The task is to find the shear strain between [110] and [001] at which AlSb (zinc blende) has a mean nearest-neighbour distance of 2.657 Å, within 0.001 Å. The calculations use PBEsol in GPAW 26.7.0. Results can be obtained at 0, +0.75, +1.5 and +2.25 % only.

The first run, at 0 %, gives 2.664 Å.

The first run used an end setting. Its result is too high. So the remaining candidates all lie on one side. The run at +0.75 % comes next. It yields 2.660 Å.

By a straight line through the last two results, the target lies at about +1.31 %. The nearest setting available is +1.5 %. There the result is 2.657 Å.

This lies within the tolerance. The search ends after three runs.